The strain along [010] under uniaxial stress is sought at which the band gap of Al3InN4 (Cm) comes to 2.24 eV, to within 0.01 eV. Runs use PBEsol with VASP. The entries for this crystal cover -1.5, -0.75, 0, +0.75 and +1.5 % and no other settings.

A first calculation at 0 % yields 2.21 eV. Below target, direction unknown: a run at −0.75 % gives 2.18 eV. The last two results, joined by a straight line, point to about +0.75 %. At +0.75 %, the nearest setting, the result is 2.24 eV. The result meets the target of 2.24 eV within the tolerance. The search is complete.